The target is a density of 4.80 g/cm³ for Zn2SeS (P3m1), with a tolerance of 0.01 g/cm³. The biaxial strain in the (0001) plane is varied, and each setting is calculated with SevenNet-0 in SevenNet. Only the values -3.6, -2.4, -1.2 and 0 % can be sampled in the calculations.

The starting point is −1.2 %. It gives 4.65 g/cm³.

The value so far is too low. We know that stretching a crystal usually lowers its density. The next run therefore used −3.6 %. It gave 4.80 g/cm³. This is within the tolerance of the target. The search ends here.